**Finding a crystal with a given electron affinity among films with (100) faces**

Using revPBE+D3(BJ) in CP2K, we look for a crystal with an electron affinity of 2.63 eV, within 0.08 eV, among 11 films with (100) faces. The candidates are calculated one by one. Before these calculations, all structures were relaxed with PBEsol. We start from the band gap of each candidate, which earlier calculations provide. The values are collected below.

```
candidate       crystal structure             film  band gap (eV)
Ga2InN3(100)               Cmc2_1            5.0 Å          1.262
SiGeO4(100)                Pmn2_1            7.0 Å          0.973
AlInBAs3(100)                Imm2            3.8 Å          0.609
AlIn2BN4(100)                 I-4           11.4 Å          0.372
Al2O3(100)                   C2/m            5.7 Å          4.376
Ga2O3(100)                   C2/m           17.9 Å          2.331
Mg3H2Cl4(100)              I4/mmm            3.6 Å          4.469
SiSn(100)                    Imm2  8.4 Å, H-capped          1.201
La2AlGaO6(100)               I4/m            8.1 Å          3.323
Si2GeC(100)                Pmn2_1            8.5 Å          0.357
ZnGeN2(100)                Pna2_1            8.2 Å          1.162
```

Among films with (100) faces, earlier results show the electron affinity mostly falling as the band gap rises: a larger band gap usually means a smaller electron affinity. This guides the search. First we calculate Ga2O3(100) and obtain 4.67 eV. The value is too high, so we choose Al2O3(100), which has a larger band gap of 4.376 eV. The calculation gives 2.60 eV. This is within the tolerance, so this crystal is the one we were looking for.